The search looks for the strain along [001] under uniaxial stress that brings the density of Sc2O3 (C2/m) to 4.167 g/cm³ within 0.006 g/cm³, using PBEsol calculations in SIESTA. Only the settings 0, +1.5, +3 and +4.5 % are available for runs.

The first run, at 0 %, gives 4.185 g/cm³. So far the value is too high. Given that stretching a crystal usually lowers its density, +3 % is run next and produces 4.119 g/cm³. From a straight line through the last two results, the target lies near +0.8 %. At +1.5 %, the closest available setting, the result is 4.153 g/cm³. Between 0 % and +1.5 %, two neighbouring settings, the result passes 4.167 g/cm³ without either run falling within the tolerance. The best available setting is +1.5 %, with 4.153 g/cm³, and a linear estimate puts the target at about +0.8 %.